## Which of the films that contain cadmium has the electron affinity we want

You wanted to know which of the 11 films that contain cadmium has an electron affinity of 3.69 eV, within 0.05 eV. Since the electron affinity has to be calculated for one candidate at a time, I ran them one after another with PBE+D3(BJ) in CP2K. The crystal structures themselves had been relaxed beforehand with PBEsol.

For each candidate, the band gap is known from earlier calculations. Here they are:

| candidate | crystal structure | film | band gap (eV) |
|---|---|---|---|
| MgZn2CdO4(010) | Cm | 8.3 Å | 1.382 |
| Cd2SnO4(010) | Pbam | 5.0 Å | 0.925 |
| ZnCdHgTe3(11-20) | P3m1 | 6.7 Å | 1.523 |
| Cd2AsCl(11-20) | R3m | 4.4 Å | 1.970 |
| Cd2HgSeS2(11-20) | P3m1 | 8.4 Å | 1.283 |
| CdPbS2(10-10) | R-3m | 3.5 Å | 0.614 |
| ZnCd3HgTe5(010) | Cm | 6.8 Å | 1.423 |
| MgCd3O4(010) | Amm2 | 13.0 Å | 0.599 |
| CaCd2Sb2(10-11) | P-3m1 | 10.6 Å | 0.486 |
| Cd2P3I(001) | C2/c | 3.7 Å | 1.298 |
| Zn3CdO4(11-20) | P3m1 | 6.6 Å | 1.176 |

In earlier results for films that contain cadmium, the ones with a larger band gap mostly have a smaller electron affinity, so I picked candidates with that in mind. I started with MgCd3O4(010), whose electron affinity came out at 4.93 eV. To bring the value down, the next candidate needed a larger band gap, so I took ZnCdHgTe3(11-20) (1.523 eV), which gave 3.53 eV. The last two results, joined by a straight line, point to a band gap of about 1.417 eV. Among the remaining crystals ZnCd3HgTe5(010) is closest, with 1.423 eV, and it gave 3.65 eV. That matches 3.69 eV, so this crystal is the one the search was after.